This memo sets out a search for the strain along [0001] under uniaxial stress giving LuSc3Al2Ga2O12 (R3) a minimum direct gap of 4.37 eV within 0.01 eV, using PBE calculations in SIESTA 5.4.2. Only the settings -1.2, 0, +1.2 and +2.4 % are available for calculation.

A first calculation at 0 % yields 4.35 eV. This is too low, and a single run does not show which way to go, so a second run was made at +1.2 %. It gives 4.26 eV. The last step went the wrong way, so the next run was at -1.2 %, on the other side. It gives 4.37 eV. The value falls within tolerance, which concludes the search after three runs.

The runs described above are listed below in the order in which they were carried out.

```
strain (%),minimum direct gap (eV)
0,4.35
1.2,4.26
-1.2,4.37
```